## Matching a set density among crystals of space group Cmme that contain selenium

The task is to find, among 8 crystals of space group Cmme that contain selenium, one whose density is 5.263 g/cm³ within 0.100 g/cm³. Calculations use PET-OMat-S in UPET 0.3.1, one crystal at a time. Already available for all candidates is the mean atomic mass:

| candidate | mean atomic mass (u) |
|---|---|
| ScGeSbSe4 | 79.32 |
| NaLi3Se2 | 33.63 |
| Li3AgSe2 | 47.77 |
| HgSnSe | 132.76 |
| Li3AuSe2 | 62.62 |
| CdSnSe | 103.36 |
| Li3TlSe2 | 63.86 |
| LiSbSe2 | 71.66 |

Earlier results for crystals of space group Cmme that contain selenium show that those with a higher mean atomic mass mostly have a higher density. This guides the choice here. Calculated first, CdSnSe has a density of 6.221 g/cm³. Too high. Next comes ScGeSbSe4, with a lower mean atomic mass of 79.32 u, giving 5.206 g/cm³. This crystal is the one looked for, found after two runs.